# Search over pressure for a target band gap of BN (P6_3/mmc)

Search over pressure for BN (P6_3/mmc). Target band gap: 3.0 eV within 0.1 eV. Each run is an LDA (VWN) calculation in FLEUR MaX-R8.1. Geometry relaxation was done separately, using rev-vdW-DF2. The available settings are 0, 1.5, 3 and 6 GPa. No others can be run.

The first run is at 0 GPa. It gives 3.4 eV. Run one was at an extreme setting. The value was above the target. Only one direction is left to search. 1.5 GPa was tried next. Result: 3.2 eV. By a straight line through the last two results, the target lies near 3.0 GPa. 3 GPa is the closest setting available. It yields 3.0 eV. The target was 3.0 eV. This result is within the tolerance. No further runs are needed.